We search 16 crystals of space group F-43m for a formation energy of -0.611 eV/atom, within 0.100 eV/atom, using PBEsol calculations in VASP 6.6.1, one candidate after another.

Before starting, look at the mean nearest-neighbour distance of the candidates, which earlier calculations provide:

| candidate | mean nearest-neighbour distance (Å) |
|---|---|
| Li6PBrO5 | 1.86 |
| NbV4Mo | 2.62 |
| Al6GaBN8 | 1.81 |
| BaNaHfNbO6 | 2.17 |
| ZrHfW4 | 2.83 |
| TaW2Mo | 2.75 |
| KLaHfRuO6 | 2.13 |
| TlAgGeF6 | 2.02 |
| MnNiAuGe | 2.64 |
| AlGaOs4O8 | 1.93 |
| ZnCdFe4O8 | 2.00 |
| Ni2CuSn | 2.56 |
| MgZnAl4Te8 | 2.72 |
| BaNaRePbO6 | 2.12 |
| NaLuCo4O8 | 1.93 |
| In5CuS8 | 2.46 |

The choice is guided by earlier results for crystals of space group F-43m, where a higher formation energy is mostly found together with a larger mean nearest-neighbour distance.

As a first candidate, BaNaRePbO6 gives -1.891 eV/atom. That is too low, so the next candidate should have a larger mean nearest-neighbour distance: Ni2CuSn, with 2.56 Å. It gives -0.093 eV/atom. From a linear estimate based on the last two results, the target lies near a mean nearest-neighbour distance of 2.43 Å. We take In5CuS8 (2.46 Å) and get -0.572 eV/atom. Since the result lies within the tolerance, the search is over and this crystal is the one sought.